The formation energy of crystals that contain vanadium and the search for a wanted value

Which of 16 crystals that contain vanadium has a formation energy of −1.378 eV/atom, within 0.090 eV/atom? Calculations with PBEsol in Quantum ESPRESSO answer this, one candidate at a time.

Each candidate's mean atomic mass is known beforehand, as the following table shows.

```
candidate,mean atomic mass (u)
V5SnN6 (C2/m),38.1
Ti3VO8 (C2/m),26.9
Sr3V2O8 (R-3m),37.9
Hf2VWC4 (C2/m),80.0
BaSrVSbO6 (F-43m),49.4
HfTiNbVN4 (P2/m),53.3
VO2 (C2/m),27.6
NbVO4 (P-42_1m),34.6
MgVO2 (C2/m),26.8
Zr2TiVSi4 (Pmm2),49.2
VSnH (P-6m2),56.9
NaVAgF6 (F-43m),32.9
VTlO3 (R-3),60.7
TaV4N5 (P-6m2),45.5
BiVO4 (Cmmm),54.0
V2CdSnO6 (R3),42.9
```

Previous calculations on crystals that contain vanadium indicate that the formation energy is mostly higher where the mean atomic mass is higher. This relation, limited to crystals that contain vanadium, is used to choose the next candidate.

The search starts with Sr3V2O8, and the result is −2.951 eV/atom. As the last result is too low, we move to VTlO3, whose mean atomic mass is higher at 60.7 u, and obtain −1.441 eV/atom. This is the crystal that was sought, and the search ends here.